The aim was to identify, among 16 films with (10-10) faces, a crystal whose surface energy is 2.08 J/m² to within 0.10 J/m², with each candidate calculated in turn by PET-OMat-S in UPET 0.3.1.

The following table collects the mean nearest-neighbour distances of the candidates, which are known from earlier calculations.

| candidate | crystal structure | film | mean nearest-neighbour distance (Å) |
|---|---|---|---|
| Fe2Co3Ge(10-10) | P-3m1 | 6.9 Å | 2.37 |
| Ta2NbP3(10-10) | P-62m | 9.9 Å | 2.51 |
| MgTe(10-10) | NiAs type | 14.7 Å | 2.94 |
| TaC(10-10) | P6_3mc | 11.8 Å | 2.06 |
| RuMoP(10-10) | P-62m | 15.7 Å | 2.35 |
| ScOs2(10-10) | P6_3/mmc | 4.5 Å | 2.62 |
| ScAl2Ga3N6(10-10) | P31m | 14.6 Å | 1.91 |
| MgSiN2(10-10) | R-3m | 6.5 Å | 1.90 |
| AuSn(10-10) | NiAs type | 3.8 Å | 2.81 |
| Pd6Si2Ge(10-10) | P-62m | 11.3 Å | 2.43 |
| Co3Mo(10-10) | P6_3/mmc | 13.3 Å | 2.46 |
| CrGeTe2(10-10) | P-3m1 | 7.2 Å | 2.79 |
| Ga5InAs3P3(10-10) | P31m | 12.0 Å | 2.41 |
| CaGa2(10-10) | P6_3/mmc | 15.7 Å | 2.83 |
| RbMnBr3(10-10) | P6_3/mmc | 19.8 Å | 2.89 |
| Pt2Si(10-10) | P-62m | 16.9 Å | 2.43 |

Among films with (10-10) faces, a larger mean nearest-neighbour distance has mostly gone with a lower surface energy in earlier results, and the choice of candidates is guided by this.

The first candidate is MgTe(10-10), with a calculated surface energy of 0.39 J/m².

Being too low, this led us to a candidate with a smaller mean nearest-neighbour distance, namely Fe2Co3Ge(10-10) (2.37 Å), for which the calculation gives 2.12 J/m².

The search therefore ends with this crystal, which is the one that was sought.